Goal of this workflow: among 9 indium-doped crystals that contain tin, find one whose substitution energy is within 0.1 eV of 0.4 eV. The candidates are calculated one at a time in the unnamed code at the HSE06 level.

From earlier calculations, the distance to the site's neighbours of every candidate is already known:

```
candidate   crystal structure                      defect  mean distance to neighbours (Å)
Sr2SnO4                  Cmce  In-doped, cell of 28 atoms                           2.1137
RhSn2                  I4/mcm  In-doped, cell of 24 atoms                           3.2148
Pd5SnP                 P4/mmm  In-doped, cell of 28 atoms                           2.8530
SiGe4SnN8                 I-4  In-doped, cell of 28 atoms                           2.0974
ZnHgSn2Sb4                I-4  In-doped, cell of 32 atoms                           2.8197
Ir5Sn7                   I4mm  In-doped, cell of 36 atoms                           2.7775
Ag4SnBi                 F-43m  In-doped, cell of 24 atoms                           3.3288
Mo3Sn                   Pm-3n  In-doped, cell of 32 atoms                           2.8318
IrSn2                fluorite  In-doped, cell of 24 atoms                           2.7871
```

In earlier results for indium-doped crystals that contain tin, the substitution energy was mostly lower where the distance to the site's neighbours was larger. We use that to pick the next candidate. For In-doped Pd5SnP, the first candidate, we get -0.3 eV. Too low, so we pick a candidate with a smaller distance to the site's neighbours. In-doped IrSn2 has 2.7871 Å and gives 0.1 eV. We need to go up, so we try In-doped Ir5Sn7, whose distance to the site's neighbours of 2.7775 Å is smaller. The calculation gives 0.4 eV. Since the value is within the tolerance, this is the crystal the search was meant to find.